The task was to set the biaxial strain in the (001) plane so that Mg3CdO4 (Pm-3m) had a minimum direct gap of 3.655 eV, within 0.020 eV. Calculations with r2SCAN in VASP 6.6.1 answered it. The answer had to come from runs at -2, -1, 0, +1 and +2 %. Those were the only settings allowed.

First we tried 0 %. That gave 3.884 eV. That was too high. One run did not show which way to go, so we tried -1 %. It gave 3.959 eV. A straight line through the last two runs reached the target at about +3.1 %. The nearest available setting was +2 %. It gave 3.645 eV. That fell within the tolerance. No further run was needed.

For reference, every run is listed below in the order it was made.

```json
[
  {"strain (%)": 0, "minimum direct gap (eV)": 3.884},
  {"strain (%)": -1, "minimum direct gap (eV)": 3.959},
  {"strain (%)": 2, "minimum direct gap (eV)": 3.645}
]
```